Finding the strain along [0001] under uniaxial stress that gives ZrTa6C7 (R-3m) a chosen uniaxial stress

At which strain along [0001] under uniaxial stress does the uniaxial stress of ZrTa6C7 (R-3m) reach -9.794 GPa, within 0.900 GPa? Calculations with PBEsol in the unnamed plane-wave code answer this. Calculations are available only at the following settings: -2, -1, +1 and +2 %.

The search begins at +2 %, where the result is 9.259 GPa. The value so far is too high. Since more stretching needs more tensile stress, the next setting should lie on the side this indicates, so we try -1 %. It gives -4.730 GPa. A straight line through the last two runs reaches the target at about -2.1 %. The nearest available setting is -2 %, which gives -9.520 GPa. That is close enough to -9.794 GPa, and the search stops after three runs.